The aim here is to find the strain along [0001] under uniaxial stress that gives MoN (P6_3mc) a mean nearest-neighbour distance of 2.140 Å within 0.001 Å. All calculations were done with r2SCAN in VASP. Only -3, -2, -1 and 0 % can be used as settings.

I started at 0 %, which gives 2.145 Å. The value so far is too high. Since stretching a crystal usually moves its atoms apart, I moved to -2 %, which gave 2.136 Å. A straight line through the last two runs reaches the target at about -1.1 %. The nearest available setting is -1 %, which gives 2.140 Å. That is close enough to the target of 2.140 Å, and no further runs were needed.